We search 12 crystals of three elements for a minimum direct gap of 1.36 eV, within 0.10 eV, calculating one candidate at a time with r2SCAN in VASP. The crystal structures had been relaxed beforehand with a different method, r2SCAN+D3(BJ). For each candidate, the mean atomic mass is known in advance, as the following table shows.

```
candidate,structure,mean atomic mass (u)
GePBr,P6_3mc,61
Al2Ge4O11,P-1,31
BiSbSe3,C2/m,114
HfTiS4,P2/m,59
SnPBr,P3m1,77
TeCO,R3m,52
In2TeSe,P6_3mc,109
WMoS4,P-6m2,68
MgSn5O6,P4mm,59
AgC2N3,Cmcm,29
ScInSe3,P3m1,79
SiPbAs2,R3m,96
```

Earlier results for crystals of three elements show that those with a higher mean atomic mass mostly have a smaller minimum direct gap, and we use this to guide the choice of the next candidate. The first candidate is SiPbAs2, whose minimum direct gap comes out at 0.49 eV. That is too low, so the next candidate should have a lower mean atomic mass: SnPBr, with 77 u, which gives 1.36 eV. We have therefore found the crystal in question and can stop here.